## Finding the biaxial strain in the (001) plane that gives Ni2Pd2SiGe3 (Pm) a chosen mean nearest-neighbour distance

My aim was to find the biaxial strain in the (001) plane for which the mean nearest-neighbour distance of Ni2Pd2SiGe3 (Pm) comes to 2.387 Å with an accuracy of 0.001 Å. I did this with PBE in Quantum ESPRESSO. Only -3, -2, -1 and 0 % could be used as settings in my runs.

I started at 0 % and got 2.393 Å.

The value so far was too high. Since stretching a crystal usually moves its atoms apart, I moved to -2 %, which gave 2.387 Å.

Since this lies within the tolerance, I took it as the final result and stopped.